## Adjustment of pressure to reach a specified density for CaClF (P4/nmm)

This search addresses the pressure at which CaClF (P4/nmm) attains a density of 3.234 g/cm³ (tolerance 0.010 g/cm³), using VASP at the r2SCAN level. No settings other than 0, 2, 4 and 6 GPa were available for the calculations.

An initial run at 6 GPa yields 3.307 g/cm³. Because pressure raises the density and the current value was too high, 4 GPa was chosen for the next run, giving 3.231 g/cm³.

The target of 3.234 g/cm³ is thus met at 4 GPa, with 3.231 g/cm³, after two runs. By interpolating between the calculated points, a value of precisely 3.234 g/cm³ is expected near 4.08 GPa.